## Search among crystals of three elements for a specified minimum optical phonon frequency

The aim is to identify which of 11 crystals of three elements has a minimum optical phonon frequency of 48.52 cm⁻¹, within 6.00 cm⁻¹. The minimum optical phonon frequency is calculated for one candidate at a time with SevenNet-l3i5 in SevenNet. For each candidate, the volume per atom has been obtained in earlier calculations. These values are listed here.

| candidate | structure | volume per atom (Å³) |
|---|---|---|
| CdSnSb2 | R3m | 36.3 |
| MgSnAs2 | R3m | 28.5 |
| MnCoNi2 | P2/m | 11.1 |
| TiNbN2 | Pmm2 | 10.5 |
| Zr4AlN3 | P6_3/mmc | 14.5 |
| Mg2Cu3O5 | C2/m | 10.0 |
| FeCoB2 | I-4m2 | 8.0 |
| Be2Cd3Te5 | R3m | 31.0 |
| TiSiO4 | P2 | 17.0 |
| Ti2PBr | P-6m2 | 16.6 |
| MnCoSe | half-Heusler | 14.9 |

Among crystals of three elements, a larger volume per atom has mostly been found together with a lower minimum optical phonon frequency in earlier results, and the search is guided accordingly.

CdSnSb2 was calculated first and yielded 22.87 cm⁻¹.

Being below the target, the result points to a smaller volume per atom. For Be2Cd3Te5 (volume per atom 31.0 Å³), the calculation gave 20.95 cm⁻¹.

Against the expected trend, Be2Cd3Te5 moved the value further from the target. Factors other than the volume per atom therefore play a part, and the search goes on. To bring the value up, the next pick had a smaller volume per atom. It was MgSnAs2, whose volume per atom was 28.5 Å³, and the result was 50.56 cm⁻¹.

This is within the tolerance of the target, so this crystal is the one sought, and the search was ended after three runs.